Which of 13 crystals that contain sodium has a minimum direct gap of 1.446 eV, within 0.200 eV? The minimum direct gap is calculated with PBEsol in VASP 6.6.1, one candidate at a time. We start from known values. The formation energy of each candidate has been calculated before, and the table shows the results.

| candidate | formation energy (eV/atom) |
|---|---|
| NaNbO3 (Cmcm) | -2.60 |
| Na2CdSnTe4 (I-42m) | -0.50 |
| NaLi2F3 (P2/m) | -2.83 |
| NaBiF6 (R-3) | -2.17 |
| NaSbTe2 (P3m1) | -0.27 |
| NaScF4 (R-3m) | -3.55 |
| NaAs (P2_12_12_1) | -0.36 |
| KNaI2 (R-3m) | -1.51 |
| NaLiH2 (P4/mmm) | -0.27 |
| Na2HfZnO4 (C2/m) | -2.36 |
| NaSrAs (P-62m) | -0.87 |
| NaYSi2O6 (P4/mmm) | -2.88 |
| NaLi2Sc3N3Cl3 (Cm) | -1.67 |

Earlier calculations on crystals that contain sodium show that the minimum direct gap mostly decreases as the formation energy increases. This rule, which we apply only to crystals that contain sodium, guides the choice.

We start with KNaI2. The calculation gives 3.683 eV.

Too high. We therefore choose Na2CdSnTe4, whose formation energy is higher (-0.50 eV/atom), and find 0.354 eV.

The linear estimate from the last two results is a formation energy of about -0.83 eV/atom. We take NaSrAs, whose formation energy of -0.87 eV/atom is nearest, and obtain 0.868 eV.

The last step is to compare the remaining candidates with the range the search now calls for. By the search rule and the results so far, a formation energy between -1.51 eV/atom and -0.87 eV/atom is needed to reach 1.446 eV. None of the untried candidates has one. With three runs made in total, the search ends, and the closest result belongs to NaSrAs, with 0.868 eV.